# The pressure at which AlCo (CsCl type) reaches the wanted Fermi velocity

We looked for the pressure that brings the Fermi velocity of AlCo (CsCl type) to 3.501 ×10⁵ m/s, with a tolerance of 0.020 ×10⁵ m/s, using WC in FLEUR. All crystal structures come from an earlier relaxation with PBEsol. The calculations could be done at 0, 5, 10 and 15 GPa only.

At 0 GPa, the result is 3.201 ×10⁵ m/s. The value from the first run, at the extreme setting, was too low. With only one direction left to go, we moved on to 10 GPa. This run gave 3.408 ×10⁵ m/s. Following a straight line through the two latest points, the target should be at roughly 14.5 GPa. At 15 GPa, the closest setting available, we get 3.508 ×10⁵ m/s. This meets the target of 3.501 ×10⁵ m/s within the tolerance, which ends the search.